The task: find the strain along [100] under uniaxial stress at which In6SbP5 (Cm) has a transverse strain of -0.179 %, within 0.040 %. We calculate with GFN1-xTB in tblite. Here the calculation accepts only a few settings, namely -1, -0.5, +0.5 and +1 %.

Our first setting is +1 %. It gives -0.387 %. The last value is too low, and a crystal that is stretched in one direction usually shrinks across it. So we step to -0.5 %, where the calculation returns 0.194 %. If we draw a straight line through the last two results, it hits the target near +0.46 %. At +0.5 %, the nearest setting, we obtain -0.196 %. The result matches -0.179 % within the tolerance, which ends the search.